For CsSnIBr2 (Amm2), the volume per atom depends on strain along [001] under uniaxial stress. The aim is a value of 42.758 Å³, within 0.030 Å³. The calculations are done with PBE+D3(BJ) in CP2K. The settings at which a calculation may be performed are restricted to -2, -1, 0, +1 and +2 %.

At -1 %, the first run yields 42.431 Å³.

So far the result was too low. It is known that stretching a crystal usually gives it more volume. That pointed to +1 % as the next setting. The run gave 42.761 Å³.

The result 42.761 Å³ at +1 % is close enough to 42.758 Å³. It took two runs to get there.